Here's the question. At what share of S replaced by Te does the density of CuInS2 (I-42d) reach 5.46 g/cm³, within 0.06 g/cm³? We answer it with HSE06 calculations in VASP. We can't pick any setting we like. We can run at 0, 25, 50, 75 and 100 %, and only there.

Start with 0 %. It comes out at 4.68 g/cm³. Too low at the extreme setting. So we can drop that end and look only the other way. 50 % is next. The result is 5.44 g/cm³. This one is within the tolerance. So we are finished. It took two runs.